## InP (zinc blende): locating a target minimum direct gap as a function of thickness of a film with (110) faces

For InP (zinc blende), the thickness of a film with (110) faces yielding a minimum direct gap of 1.00 eV to within 0.05 eV is sought. PBE calculations with SIESTA 5.4.2 are used for this purpose. Calculations were restricted to 4.2, 8.4, 12.6 and 16.9 Å.

The first run, at 12.6 Å, gives 1.14 eV. As this value lies above the target and the direction of change is not yet known, a second run is performed at 8.4 Å, giving 1.38 eV. Since the previous step increased the deviation, a run on the opposite side, at 16.9 Å, is performed and gives 1.02 eV. With this value, the target of 1.00 eV is reached within the tolerance after three runs, and the search was stopped.